Here is the question. Which of these 14 crystals of two elements has a shear modulus of 24 GPa, within 4 GPa? We calculate the shear modulus one candidate at a time, with MACE-MPA-0 in MACE.

First, the known values. Earlier calculations give each candidate's mean nearest-neighbour distance, as listed here.

| candidate | mean nearest-neighbour distance (Å) |
|---|---|
| NiPt7 (P2/m) | 2.73 |
| BP (zinc blende) | 1.96 |
| Co2Rh (C2/m) | 2.54 |
| GeSn4 (R-3m) | 2.74 |
| InAg5 (P-62m) | 2.97 |
| V7Mn (I4/mmm) | 2.55 |
| TaAg3 (Cu3Au type) | 2.95 |
| ZrC (rock salt) | 2.36 |
| NiW3 (Cu3Au type) | 2.74 |
| CuAu (P4/mmm) | 2.72 |
| AcLa (P4/mmm) | 3.86 |
| TiMo3 (R-3m) | 2.73 |
| ScCu (CsCl type) | 2.82 |
| Pt3Ru2 (R-3m) | 2.69 |

Among crystals of two elements, earlier results link the two properties. A larger mean nearest-neighbour distance mostly comes with a lower shear modulus. That guides the next choice. The search begins with Co2Rh. Its shear modulus is 109 GPa. The value is above the target. Next comes a crystal with a larger mean nearest-neighbour distance: InAg5, at 2.97 Å. Its result is 22 GPa. That result falls inside the tolerance. The search ends here with this crystal, after two runs.